In this example we had 9 crystals of space group P6_3mc and wanted to find one with an estimated Vickers hardness of 12.0 GPa, within 0.3 GPa. We calculated the estimated Vickers hardness with PBEsol in the unnamed code, one candidate at a time. The bulk modulus of each candidate was already known from earlier calculations. We listed these values in the table below.

| candidate | bulk modulus (GPa) |
|---|---|
| Ga2InN3 | 164.01 |
| AlGaInP3 | 77.86 |
| AlGaInSb3 | 47.98 |
| AlGaInN3 | 168.64 |
| Ga2InP3 | 76.42 |
| GeC | 185.66 |
| GeSn2C | 72.12 |
| Ga2InAs3 | 62.67 |
| AlGaInAs3 | 64.47 |

We used a trend seen in earlier results for crystals of space group P6_3mc: those with a higher bulk modulus mostly had a higher estimated Vickers hardness. This guided which candidate we picked.

1. We began with AlGaInAs3 and obtained an estimated Vickers hardness of 5.1 GPa.
2. Too low. We moved to a crystal with a higher bulk modulus and chose Ga2InN3, at 164.01 GPa. Its result was 12.2 GPa.

Its result fell within the tolerance of the target, and we ended the search after two runs.